Target: a heat capacity at 300 K of 16.67 J/(K·mol of atoms) for MgB2 (P6/mmm), within 0.07 J/(K·mol of atoms). Setting to vary: share of Mg replaced by Hf. Each value is calculated with PET-OMAD-S in UPET 0.3.1. The setting is limited to a fixed set. It can take 0, 33.3, 66.7 and 100 %, and nothing in between.

Starting at 100 % gives 16.87 J/(K·mol of atoms). The first run used the setting at one end of the range, and its value came out too high. Only settings on one side remain, so 33.3 % is next. It gives 16.39 J/(K·mol of atoms). The last two runs define a straight line. It meets the target at roughly 72 %. At 66.7 %, the nearest setting, we get 16.54 J/(K·mol of atoms). We stop here with no setting found. The results for 66.7 % and 100 % lie on either side of 16.67 J/(K·mol of atoms), and no setting lies between them. Both miss the tolerance. The closest result is 16.54 J/(K·mol of atoms), from 66.7 %. The target would be reached at about 80 % on a straight line.